**A step-by-step screen of crystals that contain cadmium for a wanted formation energy**

Our question is which of 10 crystals that contain cadmium has a formation energy of -0.807 eV/atom, allowing a tolerance of 0.070 eV/atom. We calculate the formation energy with PBE in the unnamed plane-wave code, one candidate after another.

We can draw on earlier calculations here, since they give the mean nearest-neighbour distance of every candidate. The table that follows summarizes them.

```
candidate              mean nearest-neighbour distance (Å)
Cd3Sn3Se5S (P3m1)                                    2.728
InCd2AgSe4 (Cm)                                      2.638
MgZnCd2O4 (Amm2)                                     2.040
Ba2Cd2BiAsF2 (P2_1/m)                                2.759
Mg3CdO4 (Pm)                                         2.011
Cd4Pt3 (C2/m)                                        2.748
MgCd4Te4S (Cm)                                       2.731
MgZn2Cd3O6 (P3m1)                                    2.045
Al2Cd3Pd3 (Pmm2)                                     2.786
ScInCdO4 (R3m)                                       2.132
```

For crystals that contain cadmium, earlier results suggest that a larger mean nearest-neighbour distance usually goes together with a higher formation energy. This gives us a useful hint about which candidate to try next.

To get started, we calculate Al2Cd3Pd3 and obtain -0.323 eV/atom. Since the result is too high, the next candidate should have a smaller mean nearest-neighbour distance. InCd2AgSe4, at 2.638 Å, gives -0.511 eV/atom. This is too high, so we next try a crystal with a smaller mean nearest-neighbour distance: ScInCdO4, whose mean nearest-neighbour distance is 2.132 Å. It gives -2.048 eV/atom. This is where the search finishes, and it finishes without finding the crystal we wanted. From what we have learned so far, and following the rule behind the search, its mean nearest-neighbour distance ought to fall between 2.132 Å and 2.638 Å. None of the remaining candidates has a mean nearest-neighbour distance in that interval, so no further runs are needed. For reference, the best result came from InCd2AgSe4, at -0.511 eV/atom.